A wanted minimum direct gap for BN (P6_3/mmc): finding the right biaxial strain in the (0001) plane

A value of the biaxial strain in the (0001) plane is looked for at which the minimum direct gap of BN (P6_3/mmc) lies within 0.020 eV of 3.464 eV. The calculations are done in GPAW 26.7.0 with LDA. Before these calculations, the crystal structures had been relaxed with rev-vdW-DF2. It should be kept in mind that runs are possible at -3, -1.5, 0, +1.5 and +3 % and at no other settings.

The search is started at 0 %, where 3.395 eV is obtained. Here the result lies too low. To find out which way to go, a second run is needed, and it is made at +1.5 %. A value of 3.287 eV is obtained. If a straight line is drawn through the last two results, the target is reached at about -1.0 %. The run is made at the nearest available setting, -1.5 %, and gives 3.515 eV. For the target of 3.464 eV, the two neighbouring settings -1.5 % and 0 % bracket the value, but each misses it by more than the tolerance. The closest result is therefore taken: 3.515 eV, obtained with -1.5 %. A linear estimate places the target at about -0.9 %.

In the following table, the runs are shown in the sequence in which they were made.

| strain (%) | minimum direct gap (eV) |
|---|---|
| 0 | 3.395 |
| 1.5 | 3.287 |
| -1.5 | 3.515 |